Target: a Fermi velocity of 12.15 ×10⁵ m/s for Sn (I4_1/amd), within 0.02 ×10⁵ m/s, reached by adjusting the shear strain between [110] and [001]. Each run is an optB86b-vdW calculation in VASP 6.6.1. Only the settings 0, +2.25, +4.5 and +6.75 % can be used for runs.

The first run is made at 0 %. Result: 12.54 ×10⁵ m/s. The result from the first run, made at one end of the settings, is too high. The search is thus confined to one side, and +2.25 % follows. The value obtained is 12.48 ×10⁵ m/s. Progress was made in the right direction, but more is needed. A run at +6.75 % gives 12.15 ×10⁵ m/s. This is close enough to the target. The search was completed in three runs.